The target is a density of 5.371 g/cm³ for Zn2SiGeN4 (Pc), within 0.008 g/cm³. The corresponding biaxial strain in the (100) plane is located by a sequence of PET-OMat-S calculations in UPET. Runs can be performed at -0.5, 0, +0.5 and +1 % and at no other settings.

The initial run is made at 0 % and yields 5.357 g/cm³. The current value is too low. It is known that stretching a crystal usually lowers its density. The search therefore moves to -0.5 %, which yields 5.398 g/cm³. Neither -0.5 % nor 0 % gives a result within the tolerance, although they are neighbouring settings and the target, 5.371 g/cm³, lies between their results. The closest result is 5.357 g/cm³, for 0 %. A linear estimate places the target at about -0.17 %.